Finding one of the crystals of space group Imm2 with the wanted minimum direct gap

We set out to find which of 13 crystals of space group Imm2 has a minimum direct gap of 2.59 eV, within 0.08 eV, calculating the minimum direct gap with r2SCAN in VASP 6.6.1 for one candidate at a time.

The mean atomic mass of every candidate is already known and is listed in the table below.

| candidate | mean atomic mass (u) |
|---|---|
| Zn4CdSe4S | 72 |
| Si2Ge2SnC | 55 |
| B3SbAs2 | 51 |
| B3Sb2As | 58 |
| Mg2Hg3Te4Se | 124 |
| Al2GaN3 | 28 |
| YScInN3 | 48 |
| SiGe2SnO8 | 35 |
| Si4SnC5 | 29 |
| MgZn2Se2S | 58 |
| MgCd2SeS2 | 65 |
| Ga2Se3 | 75 |
| Si3Ge5Sn2 | 68 |

The selection was guided by the trend seen earlier for crystals of space group Imm2, in which a higher mean atomic mass mostly comes with a smaller minimum direct gap. A first calculation, for Si2Ge2SnC, yielded a minimum direct gap of 0.59 eV. Since the value lay below the target, the next candidate was Al2GaN3, which has a lower mean atomic mass of 28 u, and its calculation returned 3.83 eV. Drawing a straight line through the two most recent results points to a mean atomic mass of roughly 38 u. Among the candidates left, SiGe2SnO8 lies closest, at 35 u, and its calculation returned 2.60 eV. The search therefore stopped with this crystal as the one being looked for.